The aim of this search is to find the biaxial strain in the (0001) plane at which the mean nearest-neighbour distance of LaYScAlO6 (R3) reaches 2.0277 Å, within 0.0010 Å. Each setting is checked by a calculation with PBEsol in GPAW. The available settings are -0.8, 0, +0.8 and +1.6 %, and runs at any other setting are not possible.

The search begins at 0 %, where the calculation gives 2.0093 Å.
The latest result is too low. The next setting is taken from the side indicated by the fact that stretching a crystal usually moves its atoms apart, so the search proceeds to +1.6 %, where the value is 2.0279 Å.
This meets the target within the allowed tolerance, and the search ends with two runs in total.